We searched for the share of Pt replaced by Ni at which the bulk modulus of TiPtGe (half-Heusler) equals 171.93 GPa to within 0.70 GPa. All runs used HSE06 as implemented in the unnamed plane-wave code. The accessible settings are restricted to 0, 25, 50, 75 and 100 %.

At 75 %, the first calculation gave 165.74 GPa. The value was too low, but one run cannot show the direction. We therefore ran a second calculation at 50 % and obtained 167.64 GPa. The last change moved toward the target but fell short. A run further on, at 25 %, gave 170.51 GPa. The last run approached the target but did not reach it. The next run, further along at 0 %, yielded 174.03 GPa. No available setting meets the tolerance. The results for 0 % and 25 %, two adjacent settings, lie on either side of 171.93 GPa. The better of these is 25 %, giving 170.51 GPa. Interpolating linearly between them, the target would be reached at about 15 %.